# Matching a target bulk modulus within crystals that contain indium

This brief looks among 10 crystals that contain indium for one with a bulk modulus of 62.6 GPa, with a tolerance of 6.0 GPa. Runs use LDA in VASP, one candidate at a time. Known formation energies from earlier calculations, one per candidate:

\begin{tabular}{lrr}
\hline
candidate & structure & formation energy (eV/atom) \\
\hline
Al2InAs3 & I-4m2 & -0.367 \\
InP & wurtzite & -0.213 \\
InSb & zinc blende & -0.086 \\
InAs & wurtzite & -0.197 \\
GaIn2As3 & Imm2 & -0.232 \\
YScInN3 & Imm2 & -1.432 \\
InN & wurtzite & -0.198 \\
MgZrInIr & F-43m & -0.547 \\
InSb & wurtzite & -0.077 \\
ScInN2 & Pmmn & -1.137 \\
\hline
\end{tabular}

Earlier results for crystals that contain indium show that those with a higher formation energy mostly have a lower bulk modulus. I use this to guide the choice.

My first run is for InSb (wurtzite). The bulk modulus is 46.5 GPa.

Too low. I pick InAs, with a lower formation energy of -0.197 eV/atom, and get 60.1 GPa.

It matches the target of 62.6 GPa, and I stop after two runs.